### Screening crystals that contain hafnium for a particular effective electron mass

Here, 11 crystals that contain hafnium are candidates for an effective electron mass of 0.61 mₑ, with a tolerance of 0.01 mₑ. Their effective electron masses are calculated singly with r2SCAN, run in the unnamed code, until one fits.

Each candidate's minimum direct gap is known from earlier work of this kind and is shown in the following table.

\begin{tabular}{lrr}
\hline
candidate & structure & minimum direct gap (eV) \\
\hline
SrCaHf2O6 & Amm2 & 4.791 \\
Hf3SnS8 & P2 & 0.825 \\
HfSi2GeO8 & I-4m2 & 2.243 \\
K4HfCO6 & Imm2 & 3.965 \\
Hf2SiSnO8 & Immm & 2.749 \\
BaCaHf2O6 & I4mm & 4.288 \\
Ba4Zr3HfO12 & P4/mmm & 3.974 \\
Ba2HfTiS6 & Fm-3m & 0.311 \\
ZrHf3O8 & P-42m & 5.085 \\
HfSi4C5 & P3m1 & 1.357 \\
BaSrZrHfO6 & P2/m & 4.118 \\
\hline
\end{tabular}

For crystals that contain hafnium, earlier work suggests a general tendency: where the minimum direct gap is larger, the effective electron mass is mostly larger as well. The search makes use of this.

1. The search starts with Ba4Zr3HfO12, which gives 0.53 mₑ.
2. The result falls short of the target, and the search turns to a larger minimum direct gap. The choice is SrCaHf2O6, at 4.791 eV, which yields 0.75 mₑ.
3. The target should lie near a minimum direct gap of 4.271 eV, by a straight line through the last two results. BaCaHf2O6 has 4.288 eV, the nearest value left. The calculation gives 0.61 mₑ.

This crystal is therefore the one sought, and the search ends here.